The objective is a mean nearest-neighbour distance of 2.87 Å for K4CdAs2 (R-3m), to within 0.01 Å, by adjusting the pressure. Each run is an r2SCAN calculation in VASP. Only the following settings can be evaluated: 0, 2, 4 and 6 GPa.

The search begins at 6 GPa, which gives 2.83 Å.

At this stage the result is too low. It is known that pressure usually brings the atoms closer together. The search therefore moves to 4 GPa, where the value is 2.87 Å. The result is close enough to the target, and the search stops after two runs.